Exercise: at which biaxial strain in the (001) plane does the in-plane stress of SrSbSe2F (P4/nmm) reach 1.454 GPa, within 0.300 GPa? We answer this with SevenNet-l3i5+D3(BJ) calculations in SevenNet. Consider only -2.4, -1.2, +1.2 and +2.4 %, since runs at any other setting are not possible here.

The first run, at -2.4 %, gives -3.082 GPa.
The value so far is too low. Since more stretching needs more tensile stress, the next setting is +1.2 %. It gives 1.328 GPa.
The value is accepted. In total, two runs were made.